## Tuning the strain normal to the plane of CdTe (zinc blende) by biaxial strain in the (111) plane

For CdTe (zinc blende), which biaxial strain in the (111) plane gives a strain normal to the plane of −0.889 % within 0.200 %? Calculations with PBEsol in SIESTA decide. The admissible settings are -2, -1, +1 and +2 %, and no others.

First run, at −2 %: 1.808 %. Result so far: too high. Known relation: a crystal that is stretched in a plane usually gets thinner across it. Next setting accordingly: −1 %. Value: 0.900 %. Estimate (straight line, last two runs): +1.0 %. Available setting closest to it: +1 %, with −0.914 %. This is close enough to the target, and the search ends here after three runs.